**Search for a given c-axis lattice thermal conductivity at 300 K among crystals of four elements**

Among 12 crystals of four elements, one is sought whose c-axis lattice thermal conductivity at 300 K equals 6.0 W/(m K), to within 0.4 W/(m K). Candidates are calculated one after another with PBEsol, using the unnamed plane-wave code.

The table below lists the Debye temperature of every candidate, taken from earlier calculations.

| candidate | elastic Debye temperature (K) |
|---|---|
| MgAg2SnS4 (I-42m) | 218.9 |
| CdAg2SnTe4 (I-42m) | 155.9 |
| Mg3ZnSi2O8 (R-3m) | 807.3 |
| Mg2Zn2CdS5 (I-4m2) | 308.0 |
| In4SbAsP2 (I-42m) | 245.4 |
| MgCu2GeTe4 (I-42m) | 208.1 |
| Mg2Zn2CdSe5 (I-4m2) | 234.2 |
| ZrHfGe2O8 (I-4) | 549.3 |
| Al6SbAs3P2 (P3m1) | 386.1 |
| Mg2Zn2CdTe5 (I-4m2) | 189.2 |
| AlGaIn2Sb4 (R3m) | 220.8 |
| GaIn2SbAs2 (I-4m2) | 234.2 |

Earlier results for crystals of four elements show that those with a higher Debye temperature mostly have a higher c-axis lattice thermal conductivity at 300 K, and this tendency guides the choice of candidates.

The first candidate is CdAg2SnTe4, and its c-axis lattice thermal conductivity at 300 K comes out at 1.7 W/(m K).

The value lies below the target. The next candidate is therefore Mg2Zn2CdS5, with a higher Debye temperature of 308.0 K, and its calculation yields 6.2 W/(m K).

Accordingly, this is the crystal sought, and no further candidates need to be examined.